Which of 8 crystals of space group I4/mmm that contain oxygen has an elastic constant C11 of 312.89 GPa, within 9.00 GPa? We calculated the elastic constant C11 one candidate at a time with PBE in the unnamed code. Earlier calculations give the formation energy of each candidate, listed below.

```
candidate      formation energy (eV/atom)
Ba3Sn2O7                            -2.27
LiAuO                               -0.99
Zr3NbO8                             -3.06
Sr4TaNbAl2O12                       -2.97
BaO2                                -1.88
LiAgO                               -1.03
Ba3Zr2O7                            -3.17
Ba3V2O7                             -2.67
```

In earlier results for crystals of space group I4/mmm that contain oxygen, the elastic constant C11 was mostly lower where the formation energy was higher. The search uses this as a guide. We started with BaO2, which gives 126.54 GPa. Too low, so a lower formation energy was needed next. Zr3NbO8, with a formation energy of -3.06 eV/atom, yields 493.65 GPa. Joining the last two results by a straight line suggests a formation energy of roughly -2.48 eV/atom. The closest remaining candidate is Ba3V2O7, at -2.67 eV/atom, which yields 189.69 GPa. A linear estimate from the last two results points to a formation energy of about -2.83 eV/atom. Among those left, Sr4TaNbAl2O12 (-2.97 eV/atom) is closest, with a result of 326.26 GPa. Taken together, the results so far and the rule guiding the search place the wanted crystal at a formation energy between -2.97 eV/atom and -2.67 eV/atom, but none of the remaining untried candidates falls in that range. The closest result was that of Sr4TaNbAl2O12, at 326.26 GPa, so the search ends here after four runs without a match.